**Screening crystals of space group Pmm2 that contain antimony for a chosen transverse speed of sound**

In this section I try to find which of 14 crystals of space group Pmm2 that contain antimony has a transverse speed of sound of 2.00 km/s to within 0.03 km/s, calculating the transverse speed of sound of one candidate after another with PET-MAD-S 1.6 in UPET 0.3.1. Earlier calculations provide the mean nearest-neighbour distance of all the candidates, and these values are collected in the following table.

```
candidate	mean nearest-neighbour distance (Å)
Al5GaSb2As4	2.50
GaIn3Sb2As2	2.62
GaIn3Sb4	2.75
AlGa3SbAs3	2.48
Al3InSb2AsP	2.51
GaIn3Sb3P	2.69
AlGaIn2Sb4	2.72
Ga4BiSb3	2.67
AlGaIn2SbAs3	2.55
GaBSbAs	2.28
Al2GaInSb2As2	2.55
Ga4SbAsP2	2.43
Ga2InSbAsP	2.48
Al3GaSb2As2	2.53
```

Earlier results for crystals of space group Pmm2 that contain antimony show that those with a larger mean nearest-neighbour distance mostly have a lower transverse speed of sound, and this trend was used to guide the choice of candidates.

I started with GaBSbAs, and its transverse speed of sound comes out as 3.10 km/s. Since the result is too high, I chose a crystal with a larger mean nearest-neighbour distance next, namely Ga4BiSb3 (2.67 Å), and it gives 2.15 km/s. A straight line through the last two results puts the target at a mean nearest-neighbour distance of about 2.73 Å. Of the remaining candidates, AlGaIn2Sb4 comes closest with 2.72 Å, and it gives 2.10 km/s. This is too high, so the next candidate should have a larger mean nearest-neighbour distance: GaIn3Sb4, with a mean nearest-neighbour distance of 2.75 Å, which gives 2.01 km/s. This meets the target of 2.00 km/s within the tolerance, so the search ends with this crystal after four runs.